The question here is at which biaxial strain in the (0001) plane the electronic permittivity of GaCuO2 (P6_3/mmc) reaches 5.95, within 0.01. Calculations with PBE in the unnamed code answer it. Keep in mind that we can only run the calculations at -1, 0, +1 and +2 %, so the answer has to be one of those settings.

At 0 %, the starting point, the result is 5.90. Since the result falls short and one run says nothing about the direction, the next step is simply a test at +1 %. That gives 5.86. A straight line through the last two runs reaches the target at about −1.2 %. The nearest setting available is −1 %, which gives 5.95. That is close enough to 5.95, so no further runs were needed.